**Finding the thickness of a film with (010) faces that gives NbW (Cmmm) its target mean nearest-neighbour distance**

For NbW (Cmmm), we are looking for the thickness of a film with (010) faces that gives a mean nearest-neighbour distance of 2.7278 Å within 0.0020 Å. Each run is a SevenNet-0 calculation in SevenNet 0.13.0. We can carry out the calculations at 6.8, 11.4, 15.9 and 20.5 Å, and at no other settings.

Starting from 6.8 Å, we get 2.7202 Å. A value that is too low from the very end of the range narrows things down to one side. Our next run therefore used 15.9 Å, and it returned 2.7456 Å.

The target sits between the values at 6.8 Å and 15.9 Å. A run at 11.4 Å, between those two, gives 2.7288 Å. This meets the target of 2.7278 Å within the tolerance, and the search is finished.